**A wanted bulk modulus among crystals that contain lanthanum**

Which of 14 crystals that contain lanthanum has a bulk modulus of 25 GPa, within 2 GPa? Candidates are calculated one by one with LDA in Quantum ESPRESSO 7.5.

Below, the mean nearest-neighbour distance of each candidate, taken from earlier calculations.

```
candidate	structure	mean nearest-neighbour distance (Å)
LaCd	CsCl type	3.3047
LaTe	rock salt	3.1720
La4AsP3	Pm-3m	2.9859
LaSn2Pb	P4/mmm	3.3485
La4As3P	Pm-3m	3.0180
LaH2	fluorite	2.4073
LaS	rock salt	2.8844
LaP	rock salt	2.9693
La4Sb3As	Pm-3m	3.1620
SrLa3	Cu3Au type	3.6829
LaSc3B	Pm-3m	2.5670
LaB6	Pm-3m	1.8362
LaSnPb2	P4/mmm	3.3798
La4SbAs3	Pm-3m	3.0789
```

For crystals that contain lanthanum, a larger mean nearest-neighbour distance has mostly come with a lower bulk modulus in earlier results, and the choice uses this.

Starting with La4Sb3As gives 64 GPa.

The last result is above the target, so the search moves to a larger mean nearest-neighbour distance. SrLa3, with 3.6829 Å, gives 26 GPa.

Done in two runs: this crystal is the one that was looked for.